### Tuning the maximum atomic spin moment of AlCoCu (Imma) by pressure

I now ask what pressure brings the maximum atomic spin moment of AlCoCu (Imma) to 0.844 μB, allowing a tolerance of 0.006 μB. To find out, I carried out a series of PBEsol calculations in SIESTA. The available data are limited to the settings 0, 4, 8 and 12 GPa.

I started the search at 4 GPa, where the value comes out as 0.890 μB. That is too high, but from one point alone I cannot tell which direction lowers it. I therefore tried 12 GPa and obtained 0.826 μB. A straight line through the last two runs reaches the target at about 9.8 GPa. The nearest available setting is 8 GPa, and there I obtain 0.856 μB. Between 8 GPa and 12 GPa, which are adjacent among the available settings, the result passes through 0.844 μB, but neither setting gives a value within the tolerance. I therefore report 8 GPa as the closest, with 0.856 μB. Linear interpolation places the target at about 9.6 GPa.

The following table gathers the runs described above in the order in which they were made.

```
pressure (GPa)  max. spin moment of an atom (μB)
4                                          0.890
12                                         0.826
8                                          0.856
```